### Locating the share of S replaced by Se at which InS (R-3m) attains a prescribed volume per atom

Calculations with r2SCAN+D3(BJ) in VASP are used to determine the share of S replaced by Se at which InS (R-3m) attains a volume per atom of 28.504 Å³, to within 0.200 Å³. It should be kept in mind that the available settings are restricted to 0, 12.5, 62.5, 87.5 and 100 %, and no calculation can be performed between or beyond them.

We begin at 87.5 %, where the calculation gives 29.331 Å³. This is too high, and since a single run does not show which way to go, a second run is made at 100 %. It gives 29.714 Å³. A linear estimate from the last two results places the target at about 61 %, so the next run is made at 62.5 %, the closest setting available, and gives 28.549 Å³. With this value inside the tolerance, the search comes to an end.